Setting the density of TiSnSe4 (P3m1) by adjusting the biaxial strain in the (0001) plane

The aim is to find the biaxial strain in the (0001) plane giving TiSnSe4 (P3m1) a density of 5.75 g/cm³, accurate to 0.01 g/cm³. Each run is an LDA calculation in CP2K 2026.2. We can run calculations at -1, 0, +1 and +2 % and at no other settings.

A first calculation at -1 % yields 5.91 g/cm³. As stretching a crystal usually lowers its density, and the result so far is too high, 0 % is tried next. It yields 5.86 g/cm³.

On a straight line through the two most recent points, the target would be met at about +2.2 %. The closest available setting, +2 %, gives 5.75 g/cm³. The result lies within the tolerance, which ends the search after three runs.